Target: a volume per atom of 12.141 Å³ (tolerance 0.020 Å³) for Co3NiSi8 (Cmmm), adjusted through the biaxial strain in the (001) plane. Method: LDA, CP2K. Calculations are available only at -2.4, -1.6, -0.8 and 0 %.

A first run was made at 0 %. It gives 12.267 Å³.

The value obtained so far is too high, and stretching a crystal usually gives it more volume. The search therefore moved to -0.8 %, where the result is 12.155 Å³.

This value lies within the tolerance of the target, and the search stops here.